# Setting the transverse speed of sound of ScN (rock salt): a search over share of Sc replaced by Y

At which share of Sc replaced by Y does the transverse speed of sound of ScN (rock salt) reach 5.2 km/s, within 0.1 km/s? This is answered with PBEsol calculations in SIESTA. The available settings are limited to 0, 25, 50, 75 and 100 %.

The search begins at 0 %, with a result of 6.2 km/s.
Run one sat at the edge of the available settings and came out too high. With one side left to search, 50 % is next. Result: 5.2 km/s.
This meets the target of 5.2 km/s within tolerance, so no further runs are needed.